Screening crystals of space group R3m by maximum zone-centre phonon frequency without LO shift

This search goes through 14 crystals of space group R3m for a maximum zone-centre phonon frequency without LO shift of 760.9 cm⁻¹, within 20.0 cm⁻¹. r2SCAN calculations in the unnamed plane-wave code treat one candidate at a time.

From earlier calculations, the volume per atom is known for every candidate:

```
candidate    volume per atom (Å³)
Ga4In3P7                     22.6
Al2GaIn2P5                   22.5
AlGa4P5                      20.3
AgGaS2                       19.1
ZnAlAsS                      21.3
TaWMoC2                      12.0
ZnBeS2                       17.0
GaBSb2                       23.3
AlGaIn2N4                    13.2
MgPb3Te2Se2                  29.9
GaIn4AsP4                    25.2
B5SbAsP3                     13.3
TiSiC2                       11.7
Cd2AsCl                      29.6
```

The choice is guided by earlier results for crystals of space group R3m: where the volume per atom is larger, the maximum zone-centre phonon frequency without LO shift is mostly lower. Starting with TaWMoC2 gives 645.7 cm⁻¹. Too low. Next comes TiSiC2, with a smaller volume per atom of 11.7 Å³. Result: 767.1 cm⁻¹. This crystal meets the target of 760.9 cm⁻¹, and the search ends after two runs.